**Search over pressure for the mean nearest-neighbour distance of NaYZr2O6 (Amm2)**

Goal: find the pressure at which the mean nearest-neighbour distance of NaYZr2O6 (Amm2) reaches 2.0780 Å, within 0.0007 Å. Calculated with r2SCAN+D3(BJ) in the unnamed plane-wave code. The available settings are 0, 1.5, 3 and 6 GPa. Nothing in between can be run.

At 0 GPa the value is 2.0811 Å. Value too high at this point. Pressure usually brings the atoms closer together, so we try 1.5 GPa next. The run gives 2.0778 Å. This is within the tolerance of the target. The search ends. Interpolating between runs, exactly 2.0780 Å would come at about 1.41 GPa.